Among 10 crystals that contain potassium, which one has a Debye temperature of 300.62 K? The tolerance is 10.00 K. Candidates are calculated one after another with SevenNet-l3i5+D3(BJ) in SevenNet.

Earlier calculations give the volume per atom for every candidate. The following table lists them.

| candidate | structure | volume per atom (Å³) |
|---|---|---|
| KAuO2 | P2_1/c | 16.2 |
| KLiNbSbO6 | R3 | 12.1 |
| KPH2SeO3 | Cm | 14.9 |
| KPTeH2O3 | Cm | 16.2 |
| KTaO3 | cubic perovskite | 12.9 |
| KCdHCO3 | P-6m2 | 13.6 |
| KZr2AlO6 | Pmmm | 14.7 |
| KNaTa2O6 | P4/mmm | 12.7 |
| K2AgAuO4 | P-1 | 15.6 |
| KCdCClO3 | P-6m2 | 16.6 |

Earlier results indicate a rule for crystals that contain potassium. Those with a larger volume per atom mostly show a lower Debye temperature. The search relies on this rule.

The calculation for KTaO3 comes first. It yields 578.23 K.

The result exceeds the target. So we choose KAuO2, whose volume per atom is larger at 16.2 Å³. Its result is 232.87 K.

A straight line through the last two results puts the target at a volume per atom of about 15.6 Å³. Of the crystals left, K2AgAuO4 comes nearest with 15.6 Å³, and it gives 272.61 K.

From a linear estimate through the last two points, the target lies at a volume per atom of about 15.2 Å³. KPH2SeO3, at 14.9 Å³, comes closest and returns 295.88 K.

This crystal meets the requirement. The search ends after four runs.